**Selecting from crystals that contain carbon on the basis of density**

To find which of 8 crystals that contain carbon reaches a density of 9.76 g/cm³ within 0.20 g/cm³, calculations with r2SCAN in GPAW 26.7.0 are made candidate by candidate.

Listed below is the mean atomic mass of every candidate, which is known in advance.

```
candidate  structure  mean atomic mass (u)
Ti2CN           Pmm2                    30
V4CN3           P3m1                    32
Si3GeC2       P6_3mc                    30
Nb2SiC          R-3m                    56
HfCrC2          R-3m                    64
SiC        rock salt                    20
HfMoCN           P-6                    75
ZrTiCN           R3m                    41
```

The choice is guided by earlier results for crystals that contain carbon: in these, a higher mean atomic mass mostly comes with a higher density.

For HfMoCN, the first candidate, the result is 10.47 g/cm³.

Too high a result calls for a lower mean atomic mass, and HfCrC2, with 64 u, gives 9.86 g/cm³.

The crystal thus meets the target within the tolerance, and the search ended.